The electron affinity of films that contain arsenic: locating a chosen value

Here 9 films that contain arsenic are searched for an electron affinity of 4.82 eV, within 0.03 eV, with one candidate at a time calculated by SCAN in GPAW 26.7.0. All structures had first been relaxed with r2SCAN. The band gap of each candidate is known from earlier calculations and is listed below.

```
candidate	crystal structure	film	band gap (eV)
AlGaInAs3(010)	Imm2	10.3 Å	0.996
Ga3As2P(010)	Imm2	17.8 Å	1.159
Al2GaAsP2(11-20)	P3m1	3.9 Å	2.381
Al2SbAs(110)	–	9 Å, As at the surface	1.119
Al3AsPN(11-20)	P3m1	7.3 Å	1.688
Al2GaAs3(010)	Imm2	6.1 Å	0.589
AlAs(110)	zinc blende	10.0 Å	1.123
GaAs(10-10)	wurtzite	13.7 Å	1.101
AlGaBAs3(11-20)	P3m1	9.6 Å	0.854
```

Among films that contain arsenic, a larger band gap has mostly gone with a smaller electron affinity in earlier results, and this guides the search.

First comes Ga3As2P(010), with an electron affinity of 4.04 eV. That is too low, so a crystal with a smaller band gap comes next: AlGaBAs3(11-20), whose band gap is 0.854 eV. It gives 4.36 eV. The value falls short, so the choice falls on a smaller band gap: Al2GaAs3(010) (0.589 eV) yields 4.83 eV. The crystal thus meets the target within the tolerance, and the search ended.